### A search through films with (11-20) faces that contain oxygen for a given ionisation energy

The task is to pick out, among 8 films with (11-20) faces that contain oxygen, one with an ionisation energy of 6.01 eV, within 0.04 eV. Each candidate is calculated in turn with PBE+D3(BJ) in CP2K. The geometry of each crystal came from an earlier relaxation with PBE, a method other than the one used for the values here.

The table below gathers the band gap of each candidate, taken from earlier calculations.

```
candidate        crystal structure    film  band gap (eV)
AlInO3(11-20)                  R3c   5.2 Å           1.47
BaMgC2O6(11-20)               R-3m  10.2 Å           3.84
ZnCdO2(11-20)                  R3m   3.4 Å           1.56
KBrO3(11-20)                   R3m   9.1 Å           4.16
Cs2O(11-20)                   R-3m   6.4 Å           0.62
MgZn2O3(11-20)                P3m1   4.9 Å           1.89
KSbO3(11-20)                   R-3   5.5 Å           2.34
MgZnO2(11-20)                 P3m1   6.6 Å           2.22
```

The choice is guided by a trend seen in earlier results for films with (11-20) faces that contain oxygen: those with a larger band gap mostly have a higher ionisation energy as well.

The calculation begins with Cs2O(11-20) and returns 2.22 eV.

The result falls short, which calls for a crystal with a larger band gap. The choice falls on BaMgC2O6(11-20), at 3.84 eV, and the calculation gives 6.42 eV.

Being too high, the result points towards a smaller band gap, so KSbO3(11-20) is tried next. Its band gap is 2.34 eV, and it yields 5.92 eV.

The search closes here with nothing found. The results so far, read together with the rule that guided each choice, place the wanted band gap between 2.34 eV and 3.84 eV. No candidate left to try lies in that range, and the closest any result came was KSbO3(11-20)'s 5.92 eV.